### Transverse strain of AlGa3As2P2 (Cm) as a function of strain along [001] under uniaxial stress: locating a target value

This section determines, by GFN1-xTB calculations in tblite 0.8.0, the strain along [001] under uniaxial stress that brings the transverse strain of AlGa3As2P2 (Cm) to -0.359 % with a tolerance of 0.040 %. The set of permitted settings is limited to -1.5, -0.75, +0.75 and +1.5 %, and any run must use one of these.

Starting at +0.75 % yields -0.193 %.

The value so far is too high. Since a crystal that is stretched in one direction usually shrinks across it, the next setting lies on the side this indicates, and +1.5 % gives -0.381 %. The result is within tolerance, which concludes the search.